The minimum direct gap of YAl4GaN6 (Cm) was to be brought to 2.76 eV, within 0.02 eV, by choosing the biaxial strain in the (100) plane. Each run used PBEsol in VASP. Runs were possible only at 0, +1.5, +3 and +4.5 %.

Run 1 was made at 0 % and gave 2.93 eV. An initial value above the target, obtained at the limit of the range, left settings on only one side to try. Next was +1.5 %: 2.76 eV. The result fell inside the tolerance, so no further runs were made. The search took two runs.